Search for a target elastic constant C12 among crystals of space group P6_3/mmc

Among 8 crystals of space group P6_3/mmc, one is sought whose elastic constant C12 equals 129 GPa within 5 GPa. Each candidate is calculated in turn with PET-MAD-S 1.6+D3(BJ) in UPET. Earlier calculations give the mean nearest-neighbour distance of each candidate, as listed in the following table.

| candidate | mean nearest-neighbour distance (Å) |
|---|---|
| ZnMoN2 | 2.119 |
| WO2 | 2.042 |
| KHgSb | 3.093 |
| CsHgSb | 3.215 |
| WSe2 | 2.529 |
| WS2 | 2.408 |
| CaMoN2 | 2.195 |
| NaHgSb | 3.005 |

The choice is guided by earlier results for crystals of space group P6_3/mmc, in which a larger mean nearest-neighbour distance was mostly accompanied by a lower elastic constant C12. The calculation for WS2, the first candidate, gives 72 GPa. Since the result is below the target, a crystal with a smaller mean nearest-neighbour distance is chosen next. This is WO2, whose mean nearest-neighbour distance is 2.042 Å, and its result is 131 GPa. That result is within the tolerance, so this is the crystal that was sought.